Screening films that contain germanium for a wanted electron affinity

We are looking for a crystal among 10 films that contain germanium with an electron affinity of 4.3 eV, give or take 0.1 eV. Each candidate is calculated in turn with PBE in VASP 6.6.1. The crystal structures had been relaxed with r2SCAN before these calculations. Earlier calculations give the band gap for each candidate:

```
candidate        crystal structure                               film  band gap (eV)
Si3Ge2Sn(11-20)               P3m1                    6.0 Å, H-capped          1.482
Si2Ge2F(0001)                    –   13 Å, H-capped, F at the surface          0.538
GeSnTeSe(11-20)                R3m                              4.2 Å          0.909
CdGeAs2(110)                 I-42d                             12.6 Å          0.665
Si2Ge3Sn(100)                I-4m2                    8.1 Å, H-capped          0.844
SiGe5(100)                   I-4m2                    6.0 Å, H-capped          1.401
Si2Ge2H(0001)                    –   13 Å, H-capped, H at the surface          0.712
Si2Ge2Cl(0001)                   –  13 Å, H-capped, Cl at the surface          0.517
Si5Ge(100)                    Imm2                    3.9 Å, H-capped          2.090
LaTaSiGeO8(100)              I-4m2                              6.9 Å          2.989
```

The choice is guided by a trend seen in earlier results for films that contain germanium: the ones with a larger band gap mostly have a smaller electron affinity.

1. Starting with Si3Ge2Sn(11-20), we get 3.2 eV.
2. That is too low. The next candidate, Si2Ge2H(0001), has a smaller band gap (0.712 eV) and gives 3.6 eV.
3. The result is below the target, so we move to a smaller band gap and try Si2Ge2Cl(0001), at 0.517 eV. It gives 5.3 eV.
4. A linear estimate based on the last two results lands at a band gap of about 0.632 eV. The nearest remaining candidate, CdGeAs2(110) (0.665 eV), gives 4.3 eV.

This is close enough to the target of 4.3 eV, so the search ends with this crystal after four runs.